To find the biaxial strain in the (0001) plane at which Zn4CdSe3S2 (R3m) has a volume per atom of 23.6 Å³ within 0.1 Å³, runs at several settings are calculated with HSE06 in VASP 6.6.1. Calculations are available only at -2.4, -1.2, 0, +1.2 and +2.4 %.

The search begins at 0 %, which gives 22.9 Å³.

The value found up to this point is too low. Stretching a crystal usually gives it more volume, so the search moves to +2.4 %, where the result is 23.6 Å³.

That is close enough to the target of 23.6 Å³, and the search stops here.